Looking through crystals of space group Pmm2 that contain platinum for the right net spin moment per atom

In this example we search 14 crystals of space group Pmm2 that contain platinum for one with a net spin moment per atom of 0.999 μB, within 0.030 μB. Each candidate's net spin moment per atom is calculated in turn with r2SCAN in VASP. These calculations start from crystal structures that had been relaxed with another method, namely PBEsol. Here is the density of states near the Fermi level of each candidate, as found in earlier calculations.

```
candidate    DOS within 0.2 eV of the Fermi level (states/eV per atom)
MnFeCo2Pt4                                                        0.55
MnNi6Pt                                                           1.08
Mn2Fe3Pt3                                                         0.69
MnFeNi5Pt                                                         0.46
Fe2CoPt2Ir3                                                       0.74
MnCoPt6                                                           0.93
Fe2Ni2PdPt3                                                       0.61
Fe2Ni3PdPt2                                                       0.58
FeCoNiPt                                                          0.82
Mn2FeNi4Pt                                                        0.59
Mn2Ni4PdPt                                                        0.53
CoNiPtRu                                                          1.04
Fe2CoNi3Pt2                                                       0.41
MnCo2Ni4Pt                                                        0.91
```

Among crystals of space group Pmm2 that contain platinum, a higher density of states near the Fermi level has mostly gone with a smaller net spin moment per atom in earlier results, and this helps us decide what to try next.

First, Mn2FeNi4Pt: the calculation gives 1.644 μB. We are above the target, so we go to MnCoPt6, whose density of states near the Fermi level is higher at 0.93 states/eV per atom. This gives 0.980 μB. This is within the tolerance, so this crystal is the one we were looking for.